A search among crystals that contain cadmium for a chosen band gap

My question here is which of 10 crystals that contain cadmium reaches a band gap of 0.279 eV, with a tolerance of 0.030 eV. I answered it by calculating candidates one after another with LDA in CP2K 2026.2. From earlier calculations, the formation energy of each candidate is already known. I list these values in the following table.

| candidate | formation energy (eV/atom) |
|---|---|
| CdHgS2 (R3m) | −0.47 |
| CdHg4Te4S (Cm) | −0.20 |
| Cd2SnTeSe2 (P3m1) | −0.37 |
| HgCdTe2 (R3m) | −0.26 |
| Cd4TeSeS2 (Pmm2) | −0.54 |
| Mg2ZnCd2O5 (Cm) | −1.84 |
| CdS (wurtzite) | −0.67 |
| Zn3CdSe8 (R-3) | −0.33 |
| Cd3Se2S (Immm) | −0.49 |
| Cd3HgS4 (P-4m2) | −0.57 |

Among crystals that contain cadmium, a higher formation energy has mostly gone together with a smaller band gap in earlier results, and I let this guide my choice. The first candidate is Cd2SnTeSe2, with a band gap of 0.000 eV. This is too low, so I turned to a crystal with a lower formation energy: CdS, whose formation energy is −0.67 eV/atom. It gives 0.928 eV. A linear estimate from the last two results places the target near a formation energy of −0.46 eV/atom. The closest remaining candidate is CdHgS2 (−0.47 eV/atom), which gives 0.000 eV. A straight line through the last two results puts the target at a formation energy of about −0.53 eV/atom. Of the remaining candidates, Cd4TeSeS2 comes nearest, at −0.54 eV/atom, and it gives 0.294 eV. I stop here, since this crystal meets the target of 0.279 eV.